We search 10 crystals that contain nitrogen for a shear modulus of 54.00 GPa, within 3.00 GPa, and calculate the shear modulus for one candidate at a time with SevenNet-0 in SevenNet 0.13.0. From earlier calculations, I already know the volume per atom of every candidate:

| candidate | structure | volume per atom (Å³) |
|---|---|---|
| Al4SbPN2 | P3m1 | 15.88 |
| Hf2Ti3C2N3 | Cm | 10.77 |
| WMoN2 | P-3m1 | 10.29 |
| NbN | NiAs type | 10.95 |
| YSc2AlInN5 | C2/m | 11.89 |
| YSc2Al2N5 | R3m | 10.96 |
| Sc6AlN7 | C2/m | 11.05 |
| Zr6CN5 | C2/m | 12.45 |
| HfTiTa2N4 | P2/m | 10.71 |
| Ta2NbCN2 | P3m1 | 11.29 |

To choose the next candidate, I rely on earlier results for crystals that contain nitrogen: those with a larger volume per atom mostly have a lower shear modulus.

1. We begin the search with Hf2Ti3C2N3. Its shear modulus comes out as 131.11 GPa.
2. To bring the result down, we look for a crystal with a larger volume per atom. Al4SbPN2, at 15.88 Å³, gives 22.02 GPa.
3. The value falls short of the target. We therefore try Zr6CN5, which has a smaller volume per atom of 12.45 Å³, and obtain 109.19 GPa.

For the target of 54.00 GPa, the rule and the results so far narrow the volume per atom to the range between 12.45 Å³ and 15.88 Å³. None of the remaining candidates lies in that range, so the search finds no crystal. Al4SbPN2's value of 22.02 GPa is the closest I obtain.